**Determination of the biaxial strain in the (11-20) plane at which NiRuGe4 (R-3m) attains a prescribed density**

The aim is to find the biaxial strain in the (11-20) plane that brings the density of NiRuGe4 (R-3m) to 7.79 g/cm³, within 0.01 g/cm³. This is done by a sequence of calculations with PBEsol in Quantum ESPRESSO 7.5. The settings open to calculation are restricted to 0, +1, +2 and +3 %.

A first calculation is made at +3 %, giving 7.72 g/cm³. Because the current result is too low and stretching a crystal usually lowers its density, the search proceeds to +2 %. The value found there is 7.75 g/cm³.

From a straight line through the two most recent results, the target is expected at about +0.7 %. At +1 %, the closest setting available, 7.79 g/cm³ is obtained. At +1 %, a value of 7.79 g/cm³ is obtained, which meets the target. In all, three runs were required.